Selection of a crystal with a given effective electron mass from crystals of two elements

An effective electron mass of 0.317 mₑ, within 0.010 mₑ, is looked for among 14 crystals of two elements. Candidates are calculated singly with GLLB-SC in GPAW 26.7.0. The calculations were done on structures that had previously been relaxed with r2SCAN.

Values of minimum direct gap, known for each candidate from previous calculations, are summarised in the following table.

| candidate | structure | minimum direct gap (eV) |
|---|---|---|
| Li3Sb | P6_3/mmc | 2.7 |
| NaS | P6_3/mmc | 2.8 |
| BeO | P4_2/mnm | 11.0 |
| SiO2 | P6_222 | 10.0 |
| As2Se3 | Pnma | 1.3 |
| Si5Ge | P-3m1 | 1.5 |
| LiCl | rock salt | 10.5 |
| AlN | wurtzite | 6.5 |
| SnO2 | P4_2/nmc | 3.1 |
| NaBr | Cmcm | 7.6 |
| BaS | rock salt | 4.6 |
| LiBr | rock salt | 8.4 |
| Rb3Sb | P6_3/mmc | 2.0 |
| V2O5 | Pbam | 2.5 |

For crystals of two elements, earlier results indicate that the effective electron mass is mostly larger when the minimum direct gap is larger. This trend was applied when selecting candidates.

1. As2Se3 is calculated first, and its effective electron mass comes out as 0.204 mₑ.
2. The result is below the target. NaS, whose minimum direct gap is larger (2.8 eV), is calculated next, and 0.586 mₑ is obtained.
3. Fitting a straight line to the last two results gives a minimum direct gap of about 1.7 eV. So Si5Ge is next, at 1.5 eV. Its result is 0.276 mₑ.
4. The linear estimate from the last two results is a minimum direct gap of about 1.7 eV. The remaining candidate nearest to that is Rb3Sb, at 2.0 eV, and it gave 0.249 mₑ.
5. The result for Rb3Sb moved away from the target, against the rule of thumb, so the minimum direct gap is not all that counts. The search is continued. Since the value is too low, a larger minimum direct gap is looked for. Li3Sb (2.7 eV) is chosen and gives 0.309 mₑ.

This crystal is therefore the one that was sought, and the search ends after five runs.